Searching arsenic-doped crystals that contain nitrogen for a target change in volume per atom

Among 15 arsenic-doped crystals that contain nitrogen, we searched for one with a change in volume per atom of 4.754 %, within 0.200 %, calculating the change in volume per atom with PBEsol in Quantum ESPRESSO for one candidate at a time. The distance to the site's neighbours of each candidate, known from earlier calculations, is listed below.

| candidate | crystal structure | defect | mean distance to neighbours (Å) |
|---|---|---|---|
| ZrHf5N6 | P2/m | As-doped, cell of 24 atoms | 2.4801 |
| ZrHfN2 | P4/mmm | As-doped, cell of 32 atoms | 2.4729 |
| HfTi3N2 | Amm2 | As-doped, cell of 24 atoms | 2.3770 |
| Ti4BS2N | P-3m1 | As-doped, cell of 32 atoms | 2.3933 |
| Zr2SN2 | C2/m | As-doped, +2.4% biaxial strain in the (11-20) plane, cell of 35 atoms | 3.2107 |
| Ta4N5 | I4/m | As-doped, cell of 36 atoms | 2.3991 |
| InN | wurtzite | As-doped, cell of 36 atoms | 2.4949 |
| Hf2SN2 | P6_3/mmc | As-doped, cell of 30 atoms | 2.9823 |
| YGa4InN6 | P3m1 | As-doped, cell of 36 atoms | 2.4173 |
| Al2GaIn3N6 | P3m1 | As-doped, cell of 36 atoms | 2.4239 |
| Al2GaN3 | P3m1 | As-doped, cell of 24 atoms | 2.2278 |
| MoN | P6_3/mmc | As-doped, cell of 32 atoms | 2.3572 |
| In4CN3 | Pm-3m | As-doped, cell of 32 atoms | 2.5535 |
| Li5GaTeN2 | P4/mmm | As-doped, cell of 36 atoms | 2.7764 |
| AlN | wurtzite | As-doped, cell of 36 atoms | 2.2591 |

The selection relied on a trend observed earlier for arsenic-doped crystals that contain nitrogen: where the distance to the site's neighbours was larger, the change in volume per atom was mostly smaller.

We began with As-doped Ta4N5, which gave 3.721 %. To raise the result, we selected As-doped AlN, whose distance to the site's neighbours of 2.2591 Å was smaller, and obtained 4.774 %. The search among crystals ended here, as this candidate matched the target within the tolerance.